## Finding the strain along [1-100] under uniaxial stress that gives SiGe2Sn (P3m1) a chosen mean nearest-neighbour distance

Runs with GFN1-xTB in tblite 0.8.0 are used to find the strain along [1-100] under uniaxial stress that brings the mean nearest-neighbour distance of SiGe2Sn (P3m1) to 2.5003 Å, within 0.0003 Å. The choice is limited to -3, -1.5, 0, +1.5 and +3 %, since runs are possible only there.

The first result, at 0 %, is 2.4984 Å.
The value so far is too low. Since stretching a crystal usually moves its atoms apart, the next setting is +1.5 %, which gives 2.4996 Å.
A straight line through the last two runs reaches the target at about +2.4 %. The nearest available setting, +3 %, gives 2.5009 Å.
The neighbouring settings +1.5 % and +3 % bracket the target of 2.5003 Å, but neither result lies within the tolerance. The closest is +3 %, with 2.5009 Å. A straight line between the two results reaches the target at about +2.3 %.

The complete set of runs, in chronological order, is given in the table.

| strain (%) | mean nearest-neighbour distance (Å) |
|---|---|
| 0 | 2.4984 |
| 1.5 | 2.4996 |
| 3 | 2.5009 |